Question for this entry: which of the 11 crystals of space group Pm reaches a maximum zone-centre phonon frequency without LO shift of 833 cm⁻¹ (within 20 cm⁻¹)? Each candidate gets its own MACE-MPA-0 calculation in MACE. Listing the volume per atom of each candidate, taken from calculations done before:

```
candidate    volume per atom (Å³)
Ni6PdPtSi8                  12.85
V3CoNi3Si                   11.61
Ni3Au3Sn2                   16.25
Si5SnC6                     11.41
Fe3Rh3AsP2                  13.06
VCrB7C                       7.51
Nb3PtSi4                    15.21
Ta2NbV2CrC4                 11.35
Zr2NbCN2                    12.87
MgBe3O4                      8.29
MgZn3Se4                    24.63
```

From what I have seen before for crystals of space group Pm, the maximum zone-centre phonon frequency without LO shift tends to fall as the volume per atom rises. I pick candidates on that basis. For Ni6PdPtSi8, the first candidate, the result is 388 cm⁻¹. Below target. Next candidate: VCrB7C, volume per atom 7.51 Å³, which is smaller. It gives 837 cm⁻¹. This is within tolerance, so the search ends here after two runs.